### Finding the biaxial strain in the (0001) plane that gives ScAuGe (P6_3mc) the wanted strain normal to the plane

At what biaxial strain in the (0001) plane does ScAuGe (P6_3mc) reach a strain normal to the plane of 0.35 %, within 0.08 %? To find out, I run calculations with PBEsol in VASP 6.6.1. The calculations can be set up at -1, -0.5, +0.5 and +1 %, and at no other settings.

At +0.5 % the result is −0.38 %.

So far the result is too low. It is known that a crystal that is stretched in a plane usually gets thinner across it. That points to −1 % as the next setting, and it gives 0.81 %.

From the last two runs, a linear estimate gives −0.42 %. The closest setting available is −0.5 %, and it gives 0.40 %.

This lies within the tolerance of the target, so the search ends here.